This memo tracks a search over 15 crystals that contain sulfur. Target effective electron mass: 1.83 mₑ, within 0.02 mₑ. Runs use PBE+D3 in CP2K 2026.2, one crystal at a time. Band gap for each candidate, known from earlier calculations:

| candidate | structure | band gap (eV) |
|---|---|---|
| Sn4SeS7 | P3m1 | 0.97 |
| MgZn3S4 | Cm | 2.30 |
| GaInS2 | P-3m1 | 0.91 |
| SO3 | R-3c | 1.56 |
| Zn4TeSe2S | P3m1 | 0.38 |
| NaS | P6_3/mmc | 1.21 |
| CaS | rock salt | 2.57 |
| In2SeS | R3m | 0.45 |
| BaSrLi2B6S12 | P1 | 2.83 |
| Al2CuAgS4 | I-4 | 1.67 |
| GeSn3S8 | P2/m | 0.84 |
| LiGaSeS | P2/m | 0.80 |
| LiCuS | P6_3/mmc | 0.93 |
| AuSbSeS | R3m | 0.46 |
| P4S3O3 | C2 | 2.03 |

Earlier results for crystals that contain sulfur show that a larger band gap mostly goes with a larger effective electron mass. This guides the choice. Start: Sn4SeS7, with an effective electron mass of 0.39 mₑ. Too low. We choose BaSrLi2B6S12, with a larger band gap of 2.83 eV. It gives 1.83 mₑ. This is the crystal that was looked for. The search ends after two runs.